Which of 12 crystals that contain copper has a maximum zone-centre phonon frequency without LO shift of 618.27 cm⁻¹ within 20.00 cm⁻¹? Maximum zone-centre phonon frequency without LO shift is calculated one candidate at a time with MACE-MPA-0 in MACE.

Mean atomic mass, already known, for each candidate:

```
candidate,mean atomic mass (u)
Co3NiCu4 (P4/mmm),61.2
Al2CuB6 (R-3m),20.3
Zn5CuO6 (Cm),40.5
CdCuSeS (Pmm2),71.7
CuSbSe2 (R3m),85.8
AlCuRh (P3m1),64.5
CdCu2SnO4 (P4mm),52.8
AlCuO2 (P3m1),30.6
Cu5AgSn2 (Pm),82.9
Al4Ni2CuIr (Pmm2),60.1
CuSnO2 (I4mm),53.6
BaNiCuP2 (I-4m2),64.3
```

Among crystals that contain copper, those with a higher mean atomic mass have mostly had a lower maximum zone-centre phonon frequency without LO shift in earlier results, which guides the search.

For Co3NiCu4, the first candidate, maximum zone-centre phonon frequency without LO shift is 248.82 cm⁻¹.

Since the target is undershot, the next candidate is Al2CuB6, whose mean atomic mass is lower at 20.3 u, and it returns 626.01 cm⁻¹.

This crystal is the one looked for, and the search ends here.